For AlGaBi2 (P3m1), which strain along [0001] under uniaxial stress gives a mean nearest-neighbour distance of 2.791 Å, to within 0.002 Å? Calculations with PET-OMat-S, run in UPET, will tell us. The runs are restricted to -4.5, -3, -1.5 and 0 %, and no other settings can be used.

At -3 %, the first calculation gives 2.772 Å.

The value so far is too low. Since stretching a crystal usually moves its atoms apart, the next setting should be -1.5 %, which gives 2.790 Å. This result is close enough to the target, so no further runs are needed.